A target band gap among crystals that contain potassium

Among 13 crystals that contain potassium, one with a band gap within 0.1 eV of 2.2 eV is sought. Calculations with HSE06@PBE in GPAW are run for one candidate at a time. For the crystal structures, a prior relaxation with PBEsol was used.

Below, each candidate is shown with its mean atomic mass, which is available in advance.

```
candidate            mean atomic mass (u)
K2NaAlH6 (Fm-3m)                     13.4
K3As (Fm-3m)                         48.1
KPbIBrCl (Pmmm)                      97.7
KAuCl4 (P2_1/c)                      63.0
K2Sn2O3 (I2_13)                      51.9
CsKMgSe2 (P-4m2)                     70.9
K2O (antifluorite)                   31.4
K2BaSnO4 (C2/m)                      49.8
KClO3 (P2_1/m)                       24.5
K2IBrO6 (Cm)                         38.1
KHgS (C2/m)                          90.6
CsKY2Cd2N4 (I-42m)                   63.1
K2Se (antifluorite)                  52.4
```

The choice of candidates follows a pattern seen in earlier results for crystals that contain potassium: a higher mean atomic mass mostly comes with a smaller band gap. The first candidate is K2Se, and its band gap comes out as 3.0 eV. With the result too high, CsKY2Cd2N4 follows, having a higher mean atomic mass of 63.1 u. It gives 1.1 eV. With the result too low, KAuCl4 follows, having a lower mean atomic mass of 63.0 u. It gives 2.7 eV. The search closes here with no crystal found, after three runs. Expected range for mean atomic mass, from the results and the search rule: 63.0 u to 63.1 u. No candidate that is still untried lies within it. Closest result: 2.7 eV, for KAuCl4.